Task: find the strain along [010] under uniaxial stress at which CoNiRu2Si8 (Cm) has a transverse strain of −0.67 %, give or take 0.07 %. Each run uses PBEsol in GPAW 26.7.0. Calculations can be run at -2, -1, +1 and +2 %, and at no other setting.

To begin, we take +1 %. This yields −0.34 %.

So far the value is too high. Since a crystal that is stretched in one direction usually shrinks across it, the search moves to +2 %. The result is −0.65 %.

That lies within the tolerance. The search is complete after two runs.